For Hf2TiSiO8 (Cmm2), a band gap of 2.215 eV is targeted, with a tolerance of 0.005 eV. The biaxial strain in the (001) plane is varied, and each setting is calculated with PBEsol in VASP. Only the settings -3, -2, -1 and 0 % are accessible in the calculations.

At -1 %, the result is 2.133 eV. The first value falls below the target. A second run at 0 % is needed to find the direction, and it gives 2.108 eV. This step went in the wrong direction. A run at -3 %, on the other side, yields 2.218 eV. With 2.218 eV at -3 %, the target is reached. This took three runs.